Using PBE in VASP, we calculate the density of 13 crystals of space group I4/mmm one after another until one reaches 5.133 g/cm³ within 0.200 g/cm³. Each candidate's mean atomic mass, known in advance, appears in the table below.

| candidate | mean atomic mass (u) |
|---|---|
| LiReS4 | 53.6 |
| K2Ge | 50.3 |
| Cd2BiSb2 | 135.5 |
| Al4GaRu2 | 54.3 |
| Ge5P | 65.7 |
| SrMg3O4 | 28.1 |
| MgCd2Se3 | 81.0 |
| SrAl2O2 | 34.7 |
| AuAs3 | 105.4 |
| MgH2 | 8.8 |
| SiGeTe2S2 | 70.0 |
| Tb4S | 133.6 |
| SnF3 | 43.9 |

For crystals of space group I4/mmm, earlier results link a higher mean atomic mass to a higher density in most cases, which directs the search.

The search begins with AuAs3, which yields 8.908 g/cm³. To bring the value down, we select SrAl2O2, whose mean atomic mass of 34.7 u is lower, and obtain 2.993 g/cm³. The last two results place the target at a mean atomic mass of about 60.3 u on a straight line. Nearest among the remaining crystals is Ge5P (65.7 u), which gave 4.715 g/cm³. A linear estimate from the last two points suggests a mean atomic mass near 73.2 u. The closest remaining candidate is SiGeTe2S2, at 70.0 u, giving 5.021 g/cm³. This crystal therefore matches the target of 5.133 g/cm³, and the search stops after four runs.